To find out which share of Se replaced by S gives GaSe (single layer) a lattice parameter b of 6.6227 Å, within 0.0200 Å, we carry out a series of PBE calculations in GPAW. Calculations are available only at the following settings: 0, 25, 50, 75 and 100 %.

Starting at 50 %, the result is 6.4527 Å. The value is too low, and the direction to move is not yet known, so a second run follows at 25 %. It yields 6.5332 Å.

That moved in the right direction without reaching the target. A run further on, at 0 %, gives 6.6118 Å. With that, the target is met within the tolerance, and the search ends.

The table below lists every run described above, in the order in which it was carried out.

```
share replaced (%)   b (Å)
50                  6.4527
25                  6.5332
0                   6.6118
```